### MgTa2O6 (P4_2/mnm): mean nearest-neighbour distance as a function of thickness of a film with (001) faces

The question addressed was at what thickness of a film with (001) faces the mean nearest-neighbour distance of MgTa2O6 (P4_2/mnm) would be 1.90 Å, with a tolerance of 0.01 Å. It was answered by a series of CHGNet 0.3.0 calculations in the chgnet package. Only the settings 4.6, 9.2, 13.8 and 18.4 Å were accessible to the calculations.

A first calculation was carried out at 4.6 Å and gave 1.87 Å. Because the opening run sat at an extreme of the range and its result fell short of the target, the search continued from the one side left open. Setting 13.8 Å was tried next and yielded 1.94 Å. The target lay between the results at 4.6 Å and 13.8 Å, so the next run was made at 9.2 Å, between the two. It gave 1.90 Å. As this was within the tolerance, the search stopped at that point.